### Screening of crystals that contain sodium for a target elastic constant C44

Which of 11 crystals that contain sodium has an elastic constant C44 of 49.89 GPa, within 2.00 GPa? The elastic constant C44 is calculated with MACE-MPA-0 in MACE, one candidate at a time. Values of the volume per atom are available for all candidates from earlier calculations. They are set out in the following table.

```
candidate  structure  volume per atom (Å³)
Na3PH6O7          R3                   9.6
NaLaNb2O6     P4/mmm                  13.3
NaLiNbO2        P3m1                  13.3
Na2AgI3        P-3m1                  32.8
CsNa2As      Heusler                  28.7
Na3CuI4        P-43m                  41.0
NaLiTa2O6        R32                  11.6
CsNa2Sb      Heusler                  33.0
Na2TaNbO6       P4mm                  12.9
Ba4NaBi3O     I4/mcm                  36.9
Na6SiSe        P-6m2                  26.6
```

For crystals that contain sodium, a lower elastic constant C44 has mostly been found together with a larger volume per atom in earlier results, and candidates are chosen on this basis.

The first crystal calculated is NaLiTa2O6, with an elastic constant C44 of 80.20 GPa. Since the result is too high, a larger volume per atom is required. The candidate Na6SiSe (26.6 Å³) gives 7.20 GPa. As the value lies below the target, Na2TaNbO6 is selected, having a smaller volume per atom of 12.9 Å³. It gives 45.24 GPa. On the basis of the results obtained and the rule by which the search was guided, the wanted crystal is expected to have a volume per atom between 11.6 Å³ and 12.9 Å³. No untried candidate falls within this range, and the search is therefore closed without a match. The closest result, 45.24 GPa, was obtained for Na2TaNbO6.